We determine the biaxial strain in its plane at which the film height of YCI (single layer) reaches 6.96 Å to within 0.02 Å, using SevenNet-0 calculations performed with SevenNet 0.13.0. Calculations could be carried out only at -1.2, 0, +1.2 and +2.4 %.

A first calculation is made at 0 %, giving 6.92 Å.

This value is too low, and since a single run does not indicate the direction of change, a second run is made at -1.2 %. It gives 7.02 Å.

The target of 6.96 Å lies between the results for -1.2 % and 0 %, which are neighbouring settings, but neither result falls within the tolerance. The closer of the two is 0 %, at 6.92 Å. Linear interpolation between them reaches the target at approximately -0.5 %.